Among 15 crystals that contain tungsten, one with a volume per atom of 12.247 Å³, within 0.400 Å³, was sought. Candidates were calculated one after another with LDA in SIESTA.

Known values of the mean atomic mass for the candidates were as follows.

```
candidate  structure  mean atomic mass (u)
NbW3Se5S3         Pm                    95
W2Mo2Se7S         Pm                    95
Ta2NbWO8        Pmmm                    64
NbWSn2S8        P3m1                    64
WS2         P6_3/mmc                    83
WMoSe4        Pmn2_1                    99
W2Se3S         P-6m2                   106
Ir2WMoO10         Cm                    59
Ta2WCN2         Amm2                    98
WO2             Pa-3                    72
CaWO4         I4_1/a                    48
ReWTe2S2       P-6m2                   115
Co2WMo          Cmmm                    99
NbWTe2SeS       P3m1                   107
WSb2            Pnnm                   142
```

For crystals that contain tungsten, earlier results indicated that the volume per atom was mostly larger when the mean atomic mass was higher. Candidates were picked on that basis.

The first candidate was W2Mo2Se7S, with a calculated volume per atom of 19.251 Å³. The result lay above the target. The next candidate, Ir2WMoO10, had a lower mean atomic mass (59 u) and gave 12.673 Å³. Above target, so the search moved to a lower mean atomic mass: CaWO4 (48 u) gave 12.156 Å³. It matched 12.247 Å³ within the tolerance, which identified it as the crystal looked for. The search took three runs.